The question here was which of the 9 films that contain cadmium reaches an electron affinity of 4.10 eV to within 0.05 eV. I used PBEsol in VASP and calculated the candidates one after the other. Earlier calculations give the mean nearest-neighbour distance for every candidate. I list them below.

| candidate | crystal structure | film | mean nearest-neighbour distance (Å) |
|---|---|---|---|
| Mg3Zn2CdTe6(10-10) | P31m | 13.4 Å | 2.67 |
| Zn4CdSe5(11-20) | R3m | 6.1 Å | 2.42 |
| TaVCdO6(010) | Cm | 5.5 Å | 1.82 |
| ZnCdSeS(11-20) | R3m | 8.1 Å | 2.36 |
| MgCd3O4(010) | Amm2 | 12.9 Å | 2.06 |
| ZnCd3Se2S2(11-20) | R3m | 4.1 Å | 2.42 |
| Mg2CdO3(100) | C2/m | 19.8 Å | 2.12 |
| V2Cd2O7(110) | C2/m | 10.9 Å | 1.80 |
| CdPbTe2(11-20) | R-3m | 6.6 Å | 2.92 |

Earlier results for films that contain cadmium show that those with a larger mean nearest-neighbour distance mostly have a smaller electron affinity. I used this to guide my choice.

The search started with TaVCdO6(010), whose electron affinity turned out to be 5.27 eV. This was too high, so I chose a crystal with a larger mean nearest-neighbour distance next: Zn4CdSe5(11-20), whose mean nearest-neighbour distance is 2.42 Å. It gave 3.87 eV. A straight line through the last two results puts the target at a mean nearest-neighbour distance of about 2.32 Å. Of the candidates left, ZnCdSeS(11-20) (2.36 Å) comes nearest, and it gave 4.11 eV. I took this crystal as the answer, having made three runs.